Locating the share of Sb replaced by As at which AlGaIn2Sb4 (Pmm2) attains a given mean nearest-neighbour distance

A series of MACE-MPA-0 calculations in MACE 0.3.16 was undertaken to establish the share of Sb replaced by As at which the mean nearest-neighbour distance of AlGaIn2Sb4 (Pmm2) lies within 0.010 Å of 2.731 Å. Only the settings 0, 25, 62.5, 87.5 and 100 % are open to calculation in the present work.

The initial run was made at 87.5 % and produced 2.556 Å. To determine the direction of change, given that the value is too low, a second run was made at 25 %. It produced 2.631 Å. The last step went in the right direction but not far enough, so the next run was made further on, at 0 %. It gave 2.736 Å. The search is therefore complete, having required three runs in total.